### Screening crystals of space group R3m that contain selenium for a target maximum zone-centre phonon frequency without LO shift

The task is to find, among 14 crystals of space group R3m that contain selenium, a crystal whose maximum zone-centre phonon frequency without LO shift is 229.8 cm⁻¹ to within 7.0 cm⁻¹. Each candidate is calculated in turn with PBEsol, using the unnamed plane-wave code. From earlier calculations we know the bulk modulus of each candidate, and these values are collected in the table that follows.

| candidate | bulk modulus (GPa) |
|---|---|
| Zn2Cd2SeS3 | 65 |
| Zn4CdTeSe4 | 57 |
| CdPb3Te2Se2 | 52 |
| Be4CdSe2S3 | 79 |
| Zn4CdSe2S3 | 68 |
| MnInAsSe | 54 |
| Hg5Te4Se | 43 |
| Cu3AsSe3S | 75 |
| Hg5TeSeS3 | 53 |
| GeSnSeS | 49 |
| Zn2CdHgSe4 | 56 |
| Zn5TeSeS3 | 67 |
| Cd5TeSeS3 | 54 |
| ZnTlAsSe | 52 |

For crystals of space group R3m that contain selenium, earlier results suggest that a higher bulk modulus mostly goes with a higher maximum zone-centre phonon frequency without LO shift. This trend helps us decide which candidate to try next.

1. As a first candidate we take Zn2Cd2SeS3, which gives 325.7 cm⁻¹.
2. Too high. A crystal with a lower bulk modulus should bring us closer, so we try Zn4CdTeSe4 with 57 GPa, which gives 228.9 cm⁻¹.

This matches the target of 229.8 cm⁻¹, so the search stops after two runs.